### Searching crystals of space group I-42d for a target band gap

The target is a band gap of 2.2 eV, within 0.1 eV, and the candidates are 13 crystals of space group I-42d. Calculations with HSE06 in VASP are run for one candidate after another.

Previous calculations have determined the mean nearest-neighbour distance of each candidate. These values are collected in the table below.

```
candidate  mean nearest-neighbour distance (Å)
ScCuS2                                   2.378
MgCN2                                    1.427
Ga2GeS                                   2.429
CaPbP2                                   2.655
CdGeN2                                   1.961
CuBS2                                    2.025
MgSnAs2                                  2.614
SnS2                                     2.401
InCuSe2                                  2.492
ZnBeO2                                   1.740
CuPN2                                    1.757
TlAgS2                                   2.550
ZnBeS2                                   2.171
```

Among crystals of space group I-42d, a larger mean nearest-neighbour distance has mostly gone with a smaller band gap in earlier results. This trend guides the choice of candidates.

The search begins with Ga2GeS, which gives 1.5 eV. Since the value is too low, a candidate with a smaller mean nearest-neighbour distance is chosen next. This is ZnBeS2, whose mean nearest-neighbour distance is 2.171 Å, and its result is 4.2 eV. By a straight line through the two latest results, the target lies near a mean nearest-neighbour distance of 2.362 Å. So next is ScCuS2, at 2.378 Å: 2.3 eV. The search is complete after three runs, because this crystal matches the target within the tolerance.